The question is which of 8 films with (11-20) faces has an ionisation energy of 5.97 eV, within 0.10 eV. I calculate the ionisation energy with PBE in GPAW 26.7.0, one candidate at a time.

The table below lists the band gap of each candidate from earlier calculations.

| candidate | crystal structure | film | band gap (eV) |
|---|---|---|---|
| Sr2ClF3(11-20) | R3m | 8.3 Å | 4.983 |
| Al3As2P(11-20) | P3m1 | 4.0 Å | 2.046 |
| CdS(11-20) | NiAs type | 15.3 Å | 1.056 |
| Rb2PdC2(11-20) | P-3m1 | 8.2 Å | 0.741 |
| Na2PtC2(11-20) | P-3m1 | 9.1 Å | 0.182 |
| In2CO(11-20) | P3m1 | 3.7 Å | 0.348 |
| Sr2AgAuBi2(11-20) | P-6m2 | 9.8 Å | 0.280 |
| AlGa3SbAs3(11-20) | P3m1 | 6.2 Å | 0.644 |

Earlier results for films with (11-20) faces show that those with a larger band gap mostly have a higher ionisation energy. I used this to guide the choice.

The first calculation, for Sr2ClF3(11-20), gives an ionisation energy of 6.40 eV. Above the target, so next comes CdS(11-20), whose band gap is smaller at 1.056 eV. It gives 6.00 eV. That is within tolerance of the target, so this is the crystal the search was for.